Among 16 crystals that contain potassium, which reaches a formation energy of −1.0245 eV/atom to within 0.1000 eV/atom? SIESTA 5.4.2 calculations with AM05, one candidate at a time, will tell.

Earlier calculations give the following volumes per atom for the candidates.

\begin{tabular}{lrr}
\hline
candidate & structure & volume per atom (Å³) \\
\hline
K2FeCuF6 & P4/mmm & 14.00 \\
KLaZrTiO6 & I-4 & 12.73 \\
KS & P-62m & 30.82 \\
KMgScN2 & P-4m2 & 19.08 \\
K6SeC & R-3m & 41.61 \\
CsK2Bi & Heusler & 42.37 \\
K4ICl3 & Pm-3m & 36.29 \\
K8SeS3 & Pm-3m & 35.03 \\
KNa2Ti2AgO6 & C2 & 14.09 \\
K4HgAsP & R3m & 36.63 \\
KSnAs & P6\_3mc & 31.82 \\
Cs3KAu4 & Im-3m & 35.94 \\
K4I3Cl & Pm-3m & 42.82 \\
K4HI3 & Pm-3m & 42.41 \\
KLaHf2O6 & Amm2 & 13.77 \\
KMoO4 & I4\_1/a & 16.74 \\
\hline
\end{tabular}

Earlier results for crystals that contain potassium show that those with a larger volume per atom mostly have a higher formation energy. This guides the choice of candidates.

We start with KSnAs and obtain −0.4294 eV/atom. Above the target. Next is KS, whose volume per atom is smaller at 30.82 Å³, with a result of −1.0304 eV/atom. That is the crystal sought. Search complete after two runs.